Density of ZnCdO2 (P3m1) as a function of share of Cd replaced by Mg, and where it meets the target

At what share of Cd replaced by Mg does the density of ZnCdO2 (P3m1) come to 6.0 g/cm³, within 0.1 g/cm³? The runs below, done with PBE in the unnamed plane-wave code, answer this. I should say that runs are possible at 0, 33.3, 66.7 and 100 % and at nothing in between.

The first run was at 66.7 %, with a result of 4.9 g/cm³. That is too low, and from one run alone it isn't clear which way to go, so the second run was at 33.3 %. It gave 5.5 g/cm³. A linear estimate from the last two runs gives about 5 %. The next run was therefore at 0 %, the nearest available setting, with a result of 6.0 g/cm³. This result is close enough to 6.0 g/cm³, so no further runs are needed. The search took three runs in total.